### Target maximum zone-centre phonon frequency without LO shift within crystals of space group P-43m

Target: a maximum zone-centre phonon frequency without LO shift of 614 cm⁻¹, within 20 cm⁻¹, among 14 crystals of space group P-43m. Candidates are run one by one with PBEsol in VASP.

The bulk modulus of each candidate, known from earlier calculations:

```
candidate	bulk modulus (GPa)
LuSc3N4	144.4
Na3TaS4	9.0
Al4Sb3P	60.1
BaNa3LuSe4	33.6
Al4SbP3	76.0
KSrIn3P4	42.7
Cd3HgSe4	52.2
Na2Cd3S4	42.1
Cd4SeS3	59.4
SiC7	348.9
K4SnTe4	13.3
NaAg3I4	25.6
Si3Ge5	78.0
TaCu3S4	45.5
```

Guide for crystals of space group P-43m, from earlier results: a higher bulk modulus mostly comes with a higher maximum zone-centre phonon frequency without LO shift.

Cd3HgSe4 is run first and yields 184 cm⁻¹. Below the target. A higher bulk modulus is tried with LuSc3N4 (144.4 GPa), which gives 602 cm⁻¹. This is the crystal the search was for, and no further candidate is checked.